Here 12 sheets that contain selenium are searched for an interlayer binding energy of 0.41 J/m², within 0.01 J/m², with one candidate at a time calculated by PBE+D3(BJ) in Quantum ESPRESSO. The table below summarises the layer spacing of the candidates, known from earlier calculations.

| candidate | form | layer spacing (Å) |
|---|---|---|
| GeSe2 | parallel, Se over Se | 6.681 |
| In2SeS | parallel, S over a hollow | 8.200 |
| GaInSeS | turned 180°, Se over Ga | 8.103 |
| Bi2TeSe2 | parallel, Se over Te | 9.687 |
| Sb2Te2Se | parallel, Te over Te | 9.765 |
| Al2SeS | turned 180°, Se over S | 8.558 |
| GaInSe2 | turned 180°, Se over a hollow | 8.094 |
| Ga2SeS | turned 180°, S over a hollow | 7.794 |
| Bi2Te2Se | turned 180°, Te over Bi | 10.114 |
| SnSe2 | turned 180°, Se over Se | 6.929 |
| InSe | parallel, Se over Se | 9.093 |
| Bi2Se2S | parallel, Se over S | 9.419 |

Among sheets that contain selenium, a larger layer spacing has mostly gone with a higher interlayer binding energy in earlier results, and this guides the search. First comes InSe, with an interlayer binding energy of 0.19 J/m². That is too low, so a crystal with a larger layer spacing comes next: Bi2Te2Se, whose layer spacing is 10.114 Å. It gives 0.40 J/m². The crystal thus meets the target within the tolerance, and the search ended.